The question addressed is which of 11 crystals that contain gallium reaches a mean nearest-neighbour distance of 2.39 Å, within 0.04 Å. The mean nearest-neighbour distance is obtained candidate by candidate from PET-OMAD-S calculations in UPET 0.3.1. As a basis for the selection, the table lists the previously known mean atomic mass of each candidate.

| candidate | structure | mean atomic mass (u) |
|---|---|---|
| AlGaIn6P8 | Pm | 65 |
| GaB3P2N2 | P3m1 | 24 |
| AlGaAsN | Cm | 46 |
| BaGaGeH | P3m1 | 70 |
| AlGaAg2S4 | I-4 | 55 |
| Ta3V3GaGe | R3 | 105 |
| Ta2GaC | P6_3/mmc | 111 |
| Al6GaSbN8 | Pm | 29 |
| Ca2GaSn | Amm2 | 67 |
| AlGa | C2/m | 48 |
| Sc2GaCu3O6 | C2/m | 37 |

Earlier results for crystals that contain gallium show that those with a higher mean atomic mass mostly have a larger mean nearest-neighbour distance. This guides the choice of candidates.

Starting with AlGa, one obtains a mean nearest-neighbour distance of 2.82 Å. The value is above the target. A lower mean atomic mass is therefore sought, and GaB3P2N2 (24 u) is calculated next, giving 1.80 Å. A straight line through the last two results puts the target at a mean atomic mass of about 38 u. Of the remaining candidates, Sc2GaCu3O6 comes closest, at 37 u, and gives 1.88 Å. Since the result is too low, the search moves to a higher mean atomic mass. The candidate AlGaAsN, whose mean atomic mass is 46 u, gives 2.07 Å. The screening stops here without a result. Taken together, the computed values and the selection rule indicate a mean atomic mass between 46 u and 48 u for the wanted crystal, and none of the candidates still untried lies in that range. The value closest to the target of 2.39 Å was 2.07 Å, obtained for AlGaAsN.